At which biaxial strain in the (001) plane does the band gap of NaTaO3 (cubic perovskite) reach 2.039 eV, within 0.008 eV? Calculations with LDA in SIESTA 5.4.2 answer this. We are restricted to the settings 0, +1, +2 and +3 %, since these are the only ones for which calculations can be run.

We begin at 0 % and obtain 2.149 eV.

The first run used a setting at one end of the available range, and its value came out too high. Only the settings on one side of it therefore remain, and the next is +2 %, which gives 2.041 eV. This is close enough to the target, and no further run is needed.